### A target electron affinity among films with (11-20) faces

The aim is to find which of 11 films with (11-20) faces has an electron affinity of 1.1 eV, within 0.1 eV. The electron affinity is calculated for one candidate at a time with SCAN in VASP 6.6.1. The calculations used crystal structures that had been relaxed beforehand with PBEsol. Values of band gap from earlier calculations are collected for all candidates in the following table.

| candidate | crystal structure | film | band gap (eV) |
|---|---|---|---|
| Al4C3(11-20) | R-3m | 8.3 Å | 1.158 |
| AlGaIn2N4(11-20) | R3m | 6.7 Å | 1.129 |
| Hg2SeS(11-20) | P3m1 | 8.5 Å | 1.048 |
| AlGaInSb3(11-20) | P3m1 | 8.9 Å | 0.813 |
| BeO(11-20) | wurtzite | 10.8 Å | 6.818 |
| Sn2TeS(11-20) | R-3m | 8.5 Å | 0.786 |
| MgGeN2(11-20) | P3m1 | 11.2 Å | 0.926 |
| Zn2Cd3Se2S3(11-20) | R3m | 6.1 Å | 2.202 |
| Na2HCl(11-20) | – | 7 Å, Cl at the surface | 3.909 |
| Ca2BrN(11-20) | R-3m | 7.3 Å | 1.548 |
| Na4H2ICl(11-20) | – | 7 Å, I at the surface | 3.882 |

The choice was guided by earlier results for films with (11-20) faces, among which those with a larger band gap mostly have a smaller electron affinity. Hg2SeS(11-20) is calculated first, with a result of 4.7 eV. This is too high, so a crystal with a larger band gap is next: BeO(11-20), whose band gap is 6.818 eV. It gives 0.9 eV. Too low, so a crystal with a smaller band gap is tried: Na2HCl(11-20), at 3.909 eV, which gives 1.1 eV. This crystal meets the target within the tolerance, which ended the search after three runs.